### Finding the biaxial strain in the (001) plane that gives RbSr3AsSe2 (P4/mmm) a chosen density

At which biaxial strain in the (001) plane does the density of RbSr3AsSe2 (P4/mmm) reach 3.932 g/cm³, within 0.010 g/cm³? Calculations with PBEsol in GPAW answer this. The choice is limited to -3, -2, -1 and 0 %, since runs are possible only there.

A first run at 0 % yields 3.857 g/cm³. The value so far is too low. Since stretching a crystal usually lowers its density, the next setting is -2 %, which gives 4.001 g/cm³. The last two runs, joined by a straight line, point to about -1.0 %. At -1 %, the nearest available setting, the value is 3.928 g/cm³. This meets the target of 3.932 g/cm³ within the tolerance after three runs.